Dependence of the minimum optical phonon frequency of TiO2 (I4_1/amd) on biaxial strain in the (110) plane

At which biaxial strain in the (110) plane does TiO2 (I4_1/amd) attain a minimum optical phonon frequency of 212.50 cm⁻¹, within 1.00 cm⁻¹? The question was addressed by a series of Buckingham calculations in LAMMPS. Only the settings -3, -2, -1 and 0 % can be used for the runs.

Starting at 0 % gave 225.73 cm⁻¹. A value that was too high was obtained with the first run, which used an extreme setting. Settings on one side only are left to be tried. -2 % was run next and yielded 212.25 cm⁻¹. This lies within the tolerance, and the search was completed. Interpolation between the runs indicates that exactly 212.50 cm⁻¹ would be reached at about -1.96 %.